### Search among crystals that contain germanium by band gap

Among 13 crystals that contain germanium, a crystal with a band gap of 0.22 eV within 0.03 eV is sought. The band gap is calculated for one candidate at a time, with vdW-DF-cx in VASP 6.6.1. Before these calculations, the structures were relaxed with r2SCAN. For every candidate, the mean atomic mass is available in advance, as listed here.

```
candidate     structure  mean atomic mass (u)
W4Si7Ge            Amm2                    84
Ge2Sb2S5             Cm                    61
Be2SiGeAs3P          P1                    47
WMoSi3Ge           Amm2                    73
Zr4Si3Ge5            Cm                    68
Ge3SnO8            Pmmm                    39
GePb3C2              Cm                   120
Ge2BiSbS5            Cm                    71
Be2SiGeAs2P2         P1                    41
Ge2Bi2S5             Cm                    80
Be2SiGeAsP3          P1                    36
Si7Ge                R3                    34
Be2SiGeP4           I-4                    30
```

For crystals that contain germanium, earlier results indicate that the band gap is mostly smaller where the mean atomic mass is higher. Candidates are chosen accordingly.

Calculation of the first candidate, WMoSi3Ge, yields 0.00 eV. A lower mean atomic mass is sought because the last value is too low. The candidate Ge2Sb2S5 (61 u) is taken and gives 0.22 eV. The target of 0.22 eV is met, so this is the crystal that was looked for.